Calculations with rev-vdW-DF2 in VASP are carried out at several settings of strain along [1-100] under uniaxial stress in order to determine where the mean nearest-neighbour distance of Ge2Sb2Te5 (P-3m1) reaches 3.0038 Å, within 0.0005 Å. The set of admissible settings is restricted to -1, -0.5, 0, +0.5 and +1 %.

Starting at 0 %, the value obtained is 3.0015 Å.

At this stage the result is too low. It is known that stretching a crystal usually moves its atoms apart. The search therefore moves to +1 %, where the calculated value is 3.0037 Å.

As this lies within the tolerance, the search terminates here.